**The share of Pd replaced by Pt that gives Pd (fcc) a chosen lattice parameter a**

The task is to find a share of Pd replaced by Pt for Pd (fcc). At that share of Pd replaced by Pt, the lattice parameter a should be 3.9642 Å, within 0.0020 Å. Calculations with SevenNet-0 in SevenNet answer this. The settings at which a calculation may be performed are restricted to 0, 25, 75 and 100 %.

Start at 25 %. The result is 3.9572 Å. Too low so far. One point cannot show the trend. The next run is at 100 %, and it gives 3.9791 Å. Between 25 % and 100 % the value crosses the target. A run at 75 % is made inside that range. It yields 3.9695 Å. No setting meets the target of 3.9642 Å. The target lies between the results for 25 % and 75 %. These two settings are neighbours. Neither result is within the tolerance. The closest is 75 %, at 3.9695 Å. A straight line between the two results reaches 3.9642 Å at about 53 %.